Finding a crystal with a specified shear modulus among crystals that contain lutetium

Which of 11 crystals that contain lutetium reaches a shear modulus of 17 GPa, within 1 GPa? We answer by computing candidates in turn with PET-OMAD-S in UPET.

Earlier calculations give the mean nearest-neighbour distance of each candidate, as listed below.

```
candidate,structure,mean nearest-neighbour distance (Å)
LuYMg6,P4/mmm,3.23
LuBi2IO4,P4/mmm,2.41
LuMgAgB6,Amm2,2.02
LuBi2ClO4,P4/mmm,2.37
LuAlSn,Imma,2.89
LuCu2Si2,I4/mmm,2.45
LuBO3,R-3c,1.56
LuScBiSb,R3m,2.95
LuBi2BrO4,P4/mmm,2.39
Lu3InP,Pm-3m,2.74
LuNi2Sn,Heusler,2.74
```

In earlier results for crystals that contain lutetium, a larger mean nearest-neighbour distance usually accompanies a lower shear modulus. Candidates are chosen with this in mind.

We start with LuAlSn, which gives 23 GPa. This exceeds the target. The next candidate has a larger mean nearest-neighbour distance. We choose LuScBiSb, with 2.95 Å, which yields 22 GPa. The result is too high. We therefore pick a crystal with a larger mean nearest-neighbour distance: LuYMg6, at 3.23 Å. It gives 17 GPa. This lies within the tolerance, so this crystal is the one looked for.